Out of 11 sheets that contain zirconium, we want the one with an energy above the bulk of 0.38 J/m², give or take 0.01 J/m². Each candidate gets its own MACE-MPA-0+D3(BJ) run in MACE 0.3.16. Earlier calculations gave the mean nearest-neighbour distance for every candidate. The table lists them.

<table>
<tr><th>candidate</th><th>form</th><th>mean nearest-neighbour distance (Å)</th></tr>
<tr><td>ZrSeS</td><td>2 layers</td><td>2.61</td></tr>
<tr><td>ZrS2</td><td>4 layers</td><td>2.56</td></tr>
<tr><td>ZrHf2Se4S2</td><td>2 layers</td><td>2.60</td></tr>
<tr><td>ZrSn2Se3S3</td><td>2 layers</td><td>2.61</td></tr>
<tr><td>Zr2HfTiS8</td><td>2 layers</td><td>2.44</td></tr>
<tr><td>ZrHf2Se6</td><td>2 layers</td><td>2.67</td></tr>
<tr><td>Zr2Hf3S10</td><td>single layer</td><td>2.54</td></tr>
<tr><td>ZrAsBr</td><td>5 layers</td><td>2.69</td></tr>
<tr><td>Zr2Se3S</td><td>single layer</td><td>2.63</td></tr>
<tr><td>CeZrS2O2</td><td>single layer</td><td>2.37</td></tr>
<tr><td>ZrPbS2F2</td><td>2 layers</td><td>2.50</td></tr>
</table>

For sheets that contain zirconium, a larger mean nearest-neighbour distance mostly goes with a higher energy above the bulk. That is what earlier results show. So it guides our choice. The first run is ZrPbS2F2, and it gives 1.12 J/m². Too high. So next we want a smaller mean nearest-neighbour distance. That's CeZrS2O2, at 2.37 Å. It gives 0.29 J/m². That's below the target. We go for a larger mean nearest-neighbour distance: Zr2HfTiS8, with 2.44 Å. Result: 0.36 J/m². Here is where the search stands after three runs. Going by the results and the rule that guided us, the crystal we want should have a mean nearest-neighbour distance between 2.44 Å and 2.50 Å. No candidate left to try sits in that window. The closest result was for Zr2HfTiS8, with 0.36 J/m².